The aim of this search is to find which of 10 crystals that contain silicon has a minimum direct gap of 0.76 eV, within 0.10 eV. The minimum direct gap is calculated with PBEsol+D3 in GPAW for one candidate at a time. For each candidate, the volume per atom is already known from earlier calculations. These values are listed below.

```
candidate     structure  volume per atom (Å³)
SiSe2         CdI2 type                 20.61
Na2SiO3          Cmc2_1                 12.74
ZnBeSi2As4        I-42m                 19.61
CdSiP2            I-42d                 20.51
ZnSiAs2           I-42d                 20.89
SiS2               Ibam                 22.80
CdSiAs2           I-42d                 23.11
Si2N2O           Cmc2_1                 11.92
SiC         zinc blende                 10.32
SiC              P6_3mc                 10.34
```

For crystals that contain silicon, it is known from earlier results that the volume per atom and the minimum direct gap mostly move in opposite directions: those with a larger volume per atom tend to have a smaller minimum direct gap. This served as a guide in choosing.

For SiSe2, the first candidate, the minimum direct gap is 1.10 eV. With the result too high, ZnSiAs2 is chosen next for its larger volume per atom of 20.89 Å³. It gives 0.99 eV. Since the result lies above the target, the next candidate should have a larger volume per atom. This is SiS2, with 22.80 Å³, and its calculation gives 2.78 eV. For SiS2, the value moved away from the target rather than towards it. The volume per atom therefore does not determine the outcome on its own, and the search goes on. With the result too high, CdSiAs2 is chosen next for its larger volume per atom of 23.11 Å³. It gives 0.76 eV. This crystal is therefore the one that was sought, found after four runs.